At which pressure does the lattice parameter a of Co4Si3Ge (R3) come to 6.2432 Å, within 0.0020 Å? We answer this with calculations using PET-OMAD-S in UPET. The settings available for the runs were 0, 1.5, 3 and 4.5 GPa, and no others.

Starting with 0 GPa, we get 6.2564 Å. The value so far is too high. Since pressure usually shortens the lattice parameters, the next setting should lie on the side that corrects this, so we try 1.5 GPa, which gives 6.2419 Å. With this result inside the tolerance, we can stop the search.